Screening films that contain tellurium for a prescribed ionisation energy

We search 8 films that contain tellurium for an ionisation energy of 5.033 eV within 0.020 eV. The ionisation energy of each candidate is calculated separately with WC in Quantum ESPRESSO. The structures were not relaxed with the method used here but with PBEsol.

Earlier calculations provide the band gap for every candidate. The following table collects these values.

```
candidate         crystal structure                     film  band gap (eV)
PbTe(010)                         –   8 Å, Te at the surface            0.5
ZnTe(10-10)                       –  11 Å, Te at the surface            1.7
Zn3Te2Se(10-10)                   –  11 Å, Se at the surface            1.5
Pb2TeSe(010)                      –   8 Å, Se at the surface            0.5
Zn3Te2S(10-10)                    –   11 Å, S at the surface            1.3
MgCdTeS(11-20)                    –   8 Å, Te at the surface            1.3
Zn4TeSe2S(11-20)               P3m1                   10.0 Å            1.6
Pb2TeS(010)                       –    8 Å, S at the surface            0.5
```

Among films that contain tellurium, a larger band gap mostly goes with a higher ionisation energy. This is known from earlier results. We use it to choose the next candidate.

The first candidate is Pb2TeS(010), with an ionisation energy of 4.787 eV. This result is too low, so the next candidate should have a larger band gap. It is MgCdTeS(11-20), with a band gap of 1.3 eV, and gives 5.045 eV. The result agrees with the target of 5.033 eV within the tolerance. This crystal is the one looked for.